We determine the strain along [010] under uniaxial stress for which the minimum direct gap of TiO2 (C2/m) comes to 3.041 eV, within 0.005 eV, by a sequence of calculations with TPSS in VASP. The structures used here are those obtained earlier by relaxation with r2SCAN. At settings other than -3, -2, -1 and 0 %, no runs could be done.

Starting at −3 %, one obtains 3.135 eV. At the outermost setting the first result exceeds the target. The remaining candidates all lie on one side of it, so −2 % follows, with the result 3.102 eV. A linear estimate from the last two results places the target near −0.2 %. The run is made at 0 %, the closest available setting, and yields 3.042 eV. With 3.042 eV at 0 %, the target of 3.041 eV is met.